## Fermi velocity across crystals of space group R-3m that contain copper: looking for a match

I am searching 12 crystals of space group R-3m that contain copper for a Fermi velocity of 3.63 ×10⁵ m/s, within 0.20 ×10⁵ m/s, calculating one candidate at a time with LDA in SIESTA.

Here is the volume per atom of each candidate, as known from earlier work:

```json
[
  {"candidate": "TiCu", "volume per atom (Å³)": 13.242},
  {"candidate": "NiCu3", "volume per atom (Å³)": 10.577},
  {"candidate": "NbCu", "volume per atom (Å³)": 14.444},
  {"candidate": "CuPt", "volume per atom (Å³)": 13.091},
  {"candidate": "Cu3Pt", "volume per atom (Å³)": 12.103},
  {"candidate": "TiCuO2", "volume per atom (Å³)": 10.573},
  {"candidate": "CuW", "volume per atom (Å³)": 13.555},
  {"candidate": "NiCu", "volume per atom (Å³)": 10.363},
  {"candidate": "CuPdO2", "volume per atom (Å³)": 10.591},
  {"candidate": "Cu", "volume per atom (Å³)": 10.818},
  {"candidate": "CuO2", "volume per atom (Å³)": 9.169},
  {"candidate": "CoCu3", "volume per atom (Å³)": 10.590}
]
```

Earlier results for crystals of space group R-3m that contain copper show that those with a larger volume per atom mostly have a higher Fermi velocity. I use this to choose the next candidate.

Candidate 1 is Cu3Pt. Result: 9.05 ×10⁵ m/s.

Above target. Next candidate: CuO2, volume per atom 9.169 Å³, which is smaller. It gives 2.66 ×10⁵ m/s.

Below target. Next candidate: NiCu, volume per atom 10.363 Å³, which is larger. It gives 3.65 ×10⁵ m/s.

This is within tolerance, so the search ends here after three runs.